The Young's modulus of crystals of space group C2 that contain oxygen: locating a chosen value

Among 10 crystals of space group C2 that contain oxygen, the aim is to find one with a Young's modulus of 185 GPa, within 4 GPa, by calculating the Young's modulus with MACE-MPA-0 in MACE for one candidate after another.

Listed below is the formation energy of each candidate, taken from earlier calculations.

```json
[
  {"candidate": "Al5BO", "formation energy (eV/atom)": -0.4316},
  {"candidate": "MgZn3Si4O12", "formation energy (eV/atom)": -2.5396},
  {"candidate": "Si4Ge3CO16", "formation energy (eV/atom)": -2.2532},
  {"candidate": "YAlSi2O7", "formation energy (eV/atom)": -3.1860},
  {"candidate": "YTiTa2O8", "formation energy (eV/atom)": -3.1432},
  {"candidate": "Si2TeO3", "formation energy (eV/atom)": -2.0215},
  {"candidate": "Si3CO8", "formation energy (eV/atom)": -2.4309},
  {"candidate": "Li4ZrHfO6", "formation energy (eV/atom)": -2.8919},
  {"candidate": "Si2GeCO8", "formation energy (eV/atom)": -2.1187},
  {"candidate": "ZrSi2GeO8", "formation energy (eV/atom)": -2.7053}
]
```

Among crystals of space group C2 that contain oxygen, a higher formation energy has mostly gone with a lower Young's modulus in earlier results, and this guides the search. Calculated first, Si2GeCO8 gives 88 GPa. Next, because the value is too low, comes YAlSi2O7, whose formation energy of -3.1860 eV/atom is lower. Its result is 188 GPa. The crystal thus meets the target within the tolerance, and the search ended.